## Search for a target surface energy among films with (10-10) faces that contain nickel

Which of 12 films with (10-10) faces that contain nickel has a surface energy of 2.13 J/m², within 0.07 J/m²? Candidates are calculated one at a time with PET-OMat-S in UPET. For each candidate, the mean nearest-neighbour distance is already known from earlier calculations and is shown in the table.

| candidate | crystal structure | film | mean nearest-neighbour distance (Å) |
|---|---|---|---|
| NiCuTe2(10-10) | P-3m1 | 7.2 Å | 2.5833 |
| NiTe(10-10) | NiAs type | 10.3 Å | 2.5967 |
| InNi(10-10) | P6/mmm | 16.5 Å | 2.6046 |
| ZnNiTe2(10-10) | P-3m1 | 14.6 Å | 2.6548 |
| TiAl3Ni2(10-10) | P-3m1 | 9.7 Å | 2.4755 |
| Fe3Co3NiPd2(10-10) | P31m | 3.8 Å | 2.4093 |
| NiCu(10-10) | R-3m | 3.6 Å | 2.4065 |
| Ni2Cu7(10-10) | P-31m | 3.7 Å | 2.4223 |
| Ni3C(10-10) | R-3c | 6.5 Å | 1.8362 |
| Al3Ni2(10-10) | P-3m1 | 3.5 Å | 2.3900 |
| Ni3Sn(10-10) | P6_3/mmc | 9.1 Å | 2.5087 |
| InNi3(10-10) | P6_3/mmc | 13.7 Å | 2.5112 |

The choice was guided by earlier results for films with (10-10) faces that contain nickel, in which a larger mean nearest-neighbour distance mostly comes with a lower surface energy. Fe3Co3NiPd2(10-10) is calculated first. Its surface energy is 1.93 J/m². The result is too low, so a crystal with a smaller mean nearest-neighbour distance is chosen next: Al3Ni2(10-10), with 2.3900 Å. It gives 2.10 J/m². This crystal is therefore the one that was looked for.